The mean nearest-neighbour distance of PbSe (Cmcm) is calculated at several values of strain along [100] under uniaxial stress with rev-vdW-DF2 in VASP, until it reaches 2.8514 Å to within 0.0008 Å. Calculations are available only at -1.2, 0, +1.2 and +2.4 %.

At 0 %, the first calculation gives 2.8464 Å. The value is below the target. One run alone does not indicate the direction, so a second is made at +1.2 %, giving 2.8412 Å. A linear estimate from the last two runs puts the target at roughly −1.2 %. The closest setting available is −1.2 %, and it gives 2.8514 Å. This lies within the tolerance, so the search ends here.